### Adjusting the pressure to reach a target lattice parameter c in PtSnS4 (P2/m)

For PtSnS4 (P2/m), the aim was to find the pressure at which the lattice parameter c reaches 6.240 Å, to within 0.001 Å. The calculations were made with PBE+D3(BJ) in the unnamed plane-wave code. Runs are possible only at the following settings: 0, 1, 2 and 4 GPa.

A first run at 0 GPa gave a value of 6.257 Å. It is known that pressure usually shortens the lattice parameters. As the value was too high, the next run used 2 GPa, and the result was 6.240 Å. As this is within the tolerance, no further runs were needed. The search took two runs in total.